# Finding the biaxial strain in the (110) plane at which NbCoPb (half-Heusler) reaches a target maximum zone-centre phonon frequency without LO shift

The maximum zone-centre phonon frequency without LO shift of NbCoPb (half-Heusler) depends on the biaxial strain in the (110) plane. Using PET-OMAD-S in UPET, we search for the setting that brings it to 235.18 cm⁻¹, within 0.50 cm⁻¹. Each run must use one of the following settings: 0, +1.5, +3 and +4.5 %.

The run at +4.5 % serves as a starting point and gives 229.13 cm⁻¹. An extreme setting was tried first. Its result falls short of the target, which leaves settings on one side only. Next: +1.5 %, with 235.28 cm⁻¹. This result lies within the tolerance of the target, and the search ends here.